The question here is at which biaxial strain in the (0001) plane the volume per atom of ScInN2 (R-3m) reaches 12.093 Å³, within 0.020 Å³, and we answer it with PBEsol calculations in SIESTA 5.4.2. Runs are only possible at the following settings: -0.5, 0, +0.5 and +1 %.

At 0 %, the first calculation yields 11.954 Å³.

Our current value is too low. Physics points the way here: stretching a crystal usually gives it more volume. Following that, we moved to +1 % and obtained 12.131 Å³.

Since the results at 0 % and +1 % bracket the target, we try +0.5 %, which lies between them, and get 12.042 Å³.

The target of 12.093 Å³ lies between the results for +0.5 % and +1 %, two neighbouring settings, and neither is close enough to count. The search therefore ends with +1 % as the closest setting, at 12.131 Å³. Linear interpolation between the two results suggests the target would be reached at about +0.79 %.